We go through 11 films that contain germanium one at a time, computing the ionisation energy with r2SCAN in the unnamed code, until one lands within 0.1 eV of 6.4 eV.

For each candidate, the mean nearest-neighbour distance is already known from earlier calculations. The table collects these values.

| candidate | crystal structure | film | mean nearest-neighbour distance (Å) |
|---|---|---|---|
| Ge3N4(0001) | P6_3/m | 6.2 Å | 1.78 |
| CdGeAs2(110) | – | 8 Å, As at the surface | 2.46 |
| GeSn5C4(11-20) | R3m | 7.5 Å | 2.19 |
| Mg4SiGe(101) | P4/mmm | 10.9 Å | 2.71 |
| Cd2Ge2As3P(110) | – | 8 Å, P at the surface | 2.42 |
| Ga2GeTe(110) | I-42d | 8.4 Å | 2.50 |
| Mg2Ge(110) | antifluorite | 9.0 Å | 2.71 |
| SiGeO4(010) | Cmmm | 15.3 Å | 1.79 |
| Ca2Ge3O8(110) | C2/m | 10.3 Å | 1.88 |
| MgGeN2(11-20) | P3m1 | 12.8 Å | 1.85 |
| Ge3Cl(111) | – | 10 Å, H-capped, Cl at the surface | 2.30 |

Earlier results for films that contain germanium show that those with a larger mean nearest-neighbour distance mostly have a lower ionisation energy. This guides the choice of candidates.

Starting candidate CdGeAs2(110). Result: 5.2 eV. That is too low, so we move to a crystal with a smaller mean nearest-neighbour distance: GeSn5C4(11-20), at 2.19 Å. It gives 4.7 eV. The value for GeSn5C4(11-20) drifts away from the target. The mean nearest-neighbour distance guides the search only in part, and we proceed. We need a higher value and turn to Ge3N4(0001), with a smaller mean nearest-neighbour distance of 1.78 Å. It returns 6.4 eV. The result meets the target of 6.4 eV, so this crystal is the answer.